### Screening crystals that contain germanium for a crystal with a given band gap

We search among 14 crystals that contain germanium for a crystal with a band gap of 4.4 eV, within 0.2 eV. We calculate the band gap for one candidate at a time with GLLB-SC in GPAW. The geometries stem from an earlier relaxation at the PBE level. The following table gives the known mean atomic mass of each candidate.

| candidate | structure | mean atomic mass (u) |
|---|---|---|
| MgGeO3 | R-3 | 29 |
| GeSnSb4Se8 | P1 | 94 |
| Ge6Sn3Te3SeS5 | P31m | 79 |
| SiGe | Cm | 50 |
| Si3Ge3SnC | Cm | 54 |
| HfSi3GeSnN8 | Pm | 40 |
| Si3Ge2 | C2/m | 46 |
| MgZnGeSnN4 | P1 | 42 |
| Si2Ge3SnN8 | P1 | 36 |
| Ge2SiN4 | P2_1/m | 33 |
| Ge2SnN4 | Imma | 46 |
| GeSn2N4 | P2_1/m | 52 |
| Mg2SiGeN4 | P2_1 | 26 |
| GeSiC2 | P6_3mc | 31 |

The choice of candidates follows a trend seen in earlier results for crystals that contain germanium. In these, a higher mean atomic mass usually comes with a smaller band gap.

1. We start with Ge2SnN4 and obtain a band gap of 1.2 eV.
2. The value falls short of the target. We therefore choose MgGeO3, whose mean atomic mass is lower at 29 u, and obtain 6.3 eV.
3. A straight line through the last two results puts the target at a mean atomic mass of about 35 u. Of the remaining candidates, Si2Ge3SnN8 comes closest (36 u) and gives 3.2 eV.
4. From a straight line through the two most recent results, the target corresponds to a mean atomic mass of about 33 u. The closest remaining crystal is Ge2SiN4 (33 u), with a result of 4.3 eV.

The crystal thus meets the target of 4.4 eV, and no further candidate is needed.